To find the biaxial strain in the (10-10) plane at which the density of Ge (P6_3/mmc) comes to 5.12 g/cm³ (within 0.02 g/cm³), I ran PET-MAD-S 1.6 calculations in UPET. Runs were only possible at -3, -1.5, 0, +1.5 and +3 %, so the answer is limited to those points.

Starting at 0 %, the result is 5.24 g/cm³.

The value so far is too high. Since stretching a crystal usually lowers its density, the next setting to try is +1.5 %, which gave 5.12 g/cm³. Close enough: the result is within tolerance, and two runs were needed in total.